Search for a target electron affinity among films with (010) faces

The search seeks, among 10 films with (010) faces, one with an electron affinity of 4.560 eV to within 0.090 eV, calculating each candidate in turn with LDA in SIESTA 5.4.2. Structural relaxation preceded the calculations and was done with PBEsol.

The table lists the band gap of each candidate as obtained in earlier calculations.

| candidate | crystal structure | film | band gap (eV) |
|---|---|---|---|
| Mg4ZnO5(010) | Immm | 8.4 Å | 3.04 |
| RbHfAgTe3(010) | P2_1/m | 8.3 Å | 1.13 |
| SiGeP2(010) | Cm | 3.5 Å | 0.50 |
| NaLiSb2Se4(010) | Cm | 11.5 Å | 0.44 |
| AlGa2As3(010) | Imm2 | 6.0 Å | 0.22 |
| SiGe3(010) | Imm2 | 6.5 Å, H-capped | 0.82 |
| CsPbBr3(010) | Pnma | 6.8 Å | 3.38 |
| Ga3AlN4(010) | Cm | 6.3 Å | 2.15 |
| Ge2TeS(010) | Cm | 6.0 Å | 0.61 |
| AlGaInSb3(010) | Imm2 | 4.4 Å | 0.90 |

For films with (010) faces, earlier results indicate that the electron affinity mostly falls as the band gap rises: a larger band gap usually means a smaller electron affinity. This informs the selection. The first candidate, Mg4ZnO5(010), gives an electron affinity of 2.094 eV. Too low, so the search turns to a smaller band gap, choosing AlGa2As3(010) (0.22 eV), which gives 5.117 eV. From the last two results, a linear estimate gives a band gap of about 0.74 eV. The closest candidate left is SiGe3(010) (0.82 eV), which gives 3.754 eV. The last two results, joined by a straight line, point to a band gap near 0.47 eV. Among those left, NaLiSb2Se4(010) at 0.44 eV is closest, and it gives 4.527 eV. This crystal meets the criterion, and the search concludes after four runs.